### How we set the mean nearest-neighbour distance of Ga2Pb2Te5 (P-3m1) by changing the biaxial strain in the (11-20) plane

What we set out to find was the biaxial strain in the (11-20) plane that brought the mean nearest-neighbour distance of Ga2Pb2Te5 (P-3m1) to 3.0118 Å within 0.0040 Å, using rev-vdW-DF2 calculations in VASP. Only the settings -3, -2, -1 and 0 % are admissible for the calculations.

To begin with we ran at -2 %, and the result was 2.9611 Å.

At this point the value was too low. We knew that stretching a crystal usually moves its atoms apart, so we moved to 0 %, which gave 3.0109 Å.

This result was close enough to the target of 3.0118 Å, and the search ended after two runs.